Search among crystals that contain zirconium for a given density

Which of 11 crystals that contain zirconium has a density within 0.200 g/cm³ of 6.211 g/cm³? Candidates are calculated one by one with PBE in SIESTA 5.4.2. The following table gives the known mean atomic mass of each candidate.

<table>
<tr><th>candidate</th><th>structure</th><th>mean atomic mass (u)</th></tr>
<tr><td>ZrGe3O8</td><td>Cmmm</td><td>36.43</td></tr>
<tr><td>BaCaZr2O6</td><td>I-42m</td><td>45.59</td></tr>
<tr><td>SrZrO3</td><td>P4/mbm</td><td>45.37</td></tr>
<tr><td>Sr2ZrHfO6</td><td>P2_1/c</td><td>54.09</td></tr>
<tr><td>ZrHfSe4</td><td>P2_1/c</td><td>97.60</td></tr>
<tr><td>ZrNbMo2</td><td>Heusler</td><td>94.01</td></tr>
<tr><td>Zr3Hf4Sn</td><td>Pmm2</td><td>138.29</td></tr>
<tr><td>ZrWN2</td><td>P-6m2</td><td>75.77</td></tr>
<tr><td>Zr3NiSi4</td><td>Pm</td><td>55.59</td></tr>
<tr><td>ZrNiPt2Si4</td><td>Pm</td><td>81.55</td></tr>
<tr><td>ZrHf4C5</td><td>R-3m</td><td>86.52</td></tr>
</table>

For crystals that contain zirconium, earlier results link a higher mean atomic mass with a higher density in most cases. Candidates are picked on that basis.

1. ZrGe3O8 is calculated first and gives 5.571 g/cm³.
2. Below target. Next is SrZrO3, chosen for its higher mean atomic mass (45.37 u), with the result 5.304 g/cm³.
3. The result for SrZrO3 moved away from the target, against the rule of thumb, so mean atomic mass alone does not decide the outcome. The search continues. Since the value is below the target, a crystal with a higher mean atomic mass is chosen next. This is Zr3NiSi4 (55.59 u), which gives 5.484 g/cm³.
4. Joining the two most recent results by a straight line indicates a mean atomic mass of about 96.87 u. Among those left, ZrHfSe4 (97.60 u) lies nearest and gives 6.310 g/cm³.

With this result the target of 6.211 g/cm³ is met, and the search stops after four runs.